**Finding the share of Si replaced by Sb at which Si2GeN4 (Pm) reaches the wanted maximum gap near the Fermi level**

Goal: the share of Si replaced by Sb at which the maximum gap near the Fermi level of Si2GeN4 (Pm) reaches 0.7 eV, within 0.1 eV. Calculations with PBE in Quantum ESPRESSO answer this. Runs are possible only at 0, 8.33, 12.5 and 25 %.

Run 1 at 0 % gives 3.5 eV.

Since the first run, at an extreme setting, came out too high, settings on only one side are left. Next: 8.33 %, giving 1.9 eV.

A straight line through the last two results meets the target at about 14.6 %, so we run at the nearest available setting, 12.5 %, and get 1.7 eV.

Still short of the target after a step in the right direction. The next run, at 25 %, gives 0.7 eV.

This is close enough to the target, and the search ends after four runs.